Crystals that contain molybdenum: screening for a target minimum direct gap

We search 12 crystals that contain molybdenum for one with a minimum direct gap of 1.106 eV, within 0.030 eV, and calculate the minimum direct gap with LDA in FLEUR for one candidate at a time. The crystal structures come from an earlier relaxation with PBE+D3(BJ). Each candidate comes with a known mean atomic mass, listed below.

```
candidate   structure  mean atomic mass (u)
MoS2              R3m                 53.36
W3MoSe4S4        P3m1                 90.97
Mo2Te3Se         P3m1                108.95
Mo2SeS3          C2/m                 61.18
WMoS4           P-3m1                 68.01
W3MoSe6S2          Pm                 98.78
MoS2         P6_3/mmc                 53.36
WMoTe4          P-6m2                131.70
MoAsBr            R3m                 83.59
WMo3Te4Se4       P3m1                108.16
WMoSe4          P-6m2                 99.28
W2Mo2SeS7        P3m1                 71.91
```

For crystals that contain molybdenum, earlier results show that the minimum direct gap mostly falls as the mean atomic mass rises, with a higher mean atomic mass giving a smaller minimum direct gap. This steers the search.

First we calculate WMoTe4 and obtain 0.980 eV. The last value lies below the target, so the next candidate needs a lower mean atomic mass. We choose Mo2Te3Se (108.95 u), which gives 0.917 eV. This time the rule of thumb fails: Mo2Te3Se moves the result away from the target. We keep in mind that mean atomic mass is not all that counts and go on. We are below the target and move to a lower mean atomic mass: W3MoSe4S4, at 90.97 u, yields 1.003 eV. A linear estimate from the last two results suggests a mean atomic mass of roughly 69.44 u. The closest remaining candidate is WMoS4, with 68.01 u, whose calculation yielded 1.538 eV. By linear estimate from the last two results, the target lies near a mean atomic mass of 86.55 u. The closest remaining candidate, MoAsBr at 83.59 u, gives 0.753 eV. The linear estimate through the last two points is a mean atomic mass of 76.58 u. The nearest candidate still open is W2Mo2SeS7, with 71.91 u. The result is 1.093 eV. This is the crystal in question, and the search ends after six runs.